The search covers 10 crystals of three elements, looking for a bulk modulus of 190.5 GPa with a tolerance of 7.0 GPa. Each candidate is calculated separately with MS2 in VASP. Earlier calculations give the mean nearest-neighbour distance of each candidate, listed in the table below.

```
candidate                   mean nearest-neighbour distance (Å)
ZrPtSn (half-Heusler)                                    2.7453
CsGeCl3 (cubic perovskite)                               2.8504
ScIn3N4 (Pm-3m)                                          2.3102
CsCdCl3 (cubic perovskite)                               2.8513
ScInN2 (P4/mmm)                                          2.2889
ZrPdSn (half-Heusler)                                    2.7384
Ca3GeAs (Pm-3m)                                          2.9623
CsPbCl3 (cubic perovskite)                               3.0678
Sc3InN4 (Pm-3m)                                          2.2740
CsSnCl3 (cubic perovskite)                               3.0068
```

Earlier results for crystals of three elements show that those with a larger mean nearest-neighbour distance mostly have a lower bulk modulus, and this guides the choice of candidates.

CsPbCl3 comes first and gives 24.8 GPa. Since the result falls short of the target, the next choice is ScIn3N4, whose mean nearest-neighbour distance of 2.3102 Å is smaller. It yields 184.7 GPa. This crystal is the one sought, which ends the search after two runs.